Our task concerns Ga4Se3S (R3m). We look for the biaxial strain in the (0001) plane at which its in-plane stress is 0.8 GPa, within 0.2 GPa. The calculations use PBE+D3(BJ) and run in VASP. Only the following settings can be chosen for a run: -1.6, -0.8, +0.8 and +1.6 %.

Our starting point is −0.8 %. There the calculation gives −1.0 GPa. The current value is too low. Here the physics helps, since more stretching needs more tensile stress. The next setting is therefore +0.8 %. It gives 0.9 GPa.

This result is within the tolerance. No more runs are needed. One last step is an interpolation between the runs. By that estimate, exactly 0.8 GPa lies at about +0.716 %.